Using VASP 6.6.1 with PBE, we calculate the change in volume per atom of 12 lead-doped crystals that contain molybdenum one by one until one comes to 1.36 %, within 0.08 %. Below is the distance to the site's neighbours of each candidate, as obtained in earlier calculations.

```
candidate   crystal structure                                                                 defect  mean distance to neighbours (Å)
WMoSi3Ge                 P4mm                                             Pb-doped, cell of 24 atoms                           2.7999
Mo3Sb7                  Im-3m                                             Pb-doped, cell of 40 atoms                           3.0435
ScTaMo4                 F-43m                                             Pb-doped, cell of 24 atoms                           3.1870
TiTaMo6                P4/mmm                                             Pb-doped, cell of 32 atoms                           2.8291
Al10WMo                  P312                                             Pb-doped, cell of 36 atoms                           2.9120
FePt2MoSn2                R3m                                             Pb-doped, cell of 24 atoms                           2.9971
TaWMoN3                    R3  Pb-doped, +0.75% biaxial strain in the (0001) plane, cell of 24 atoms                           2.4643
PtIrMo6                  Pm-3                                             Pb-doped, cell of 32 atoms                           2.8711
Ta2WMoN4                P-6m2                                             Pb-doped, cell of 32 atoms                           2.3919
MoSiGe                   I4mm                                             Pb-doped, cell of 27 atoms                           2.7933
Mo                        bcc                                             Pb-doped, cell of 32 atoms                           2.8472
NbMoN2               P6_3/mmc                                             Pb-doped, cell of 32 atoms                           2.5021
```

Among lead-doped crystals that contain molybdenum, a larger distance to the site's neighbours has mostly gone with a smaller change in volume per atom in earlier results, and the search uses this as a guide. Starting with Pb-doped TiTaMo6, we obtain 1.49 %. The result exceeds the target. We move to a larger distance to the site's neighbours and take Pb-doped PtIrMo6 (2.8711 Å), which yields 1.32 %. This is within the tolerance, so this crystal is the one sought.